Which of the crystals with the rutile structure has the wanted band gap

This search goes through 13 crystals with the rutile structure to find a band gap of 6.55 eV, within 0.20 eV. We calculate the band gap with GLLB-SC in GPAW 26.7.0 for one crystal at a time. A relaxation with PBE precedes these calculations and supplies the structures. For every candidate, we already know the mean atomic mass, listed here:

```
candidate,mean atomic mass (u)
TiO2,27
ZnF2,34
SnF2,52
ZrO2,41
MgF2,21
PbCl2,93
SnO2,50
MgH2,9
ZnCl2,45
PbBr2,122
HfO2,70
MgCl2,32
CaCl2,37
```

Among crystals with the rutile structure, a higher mean atomic mass mostly goes with a smaller band gap, as earlier results show. The search uses this to choose its candidates.

We begin with SnO2 and obtain 2.59 eV. This is too low, so the next candidate has a lower mean atomic mass: MgH2, with 9 u. It gives 7.22 eV. The last two points, on a straight line, place the target near a mean atomic mass of 15 u. We choose MgF2, whose mean atomic mass of 21 u comes closest, and obtain 12.46 eV. With MgF2, the result departs from the target despite the rule of thumb, so the mean atomic mass alone does not settle it. Since the value is too high, we choose ZnCl2, with a higher mean atomic mass of 45 u. The calculation gives 5.09 eV. A straight line through the last two results puts the target at a mean atomic mass of about 40 u. Among the crystals left, ZrO2 comes nearest with 41 u, and it gives 6.61 eV. This value meets the target of 6.55 eV, so the search has found its crystal.